Exercise: at which strain along [010] under uniaxial stress does the uniaxial stress of ZrHfNi4Si4 (Cmmm) reach -1.30 GPa, within 0.20 GPa? Calculations with PBEsol in SIESTA answer this. The available settings are limited to -1, -0.5, +0.5 and +1 %.

The first run, at -0.5 %, gives -0.82 GPa. The value is too high. We know that more stretching needs more tensile stress, so -1 % is the setting to try, and it yields -1.64 GPa. The search ends without a match: -1 % and -0.5 % are neighbouring settings whose results bracket -1.30 GPa, yet both miss the tolerance. Closest is -1 % (-1.64 GPa). Linear interpolation places -1.30 GPa at about -0.79 %.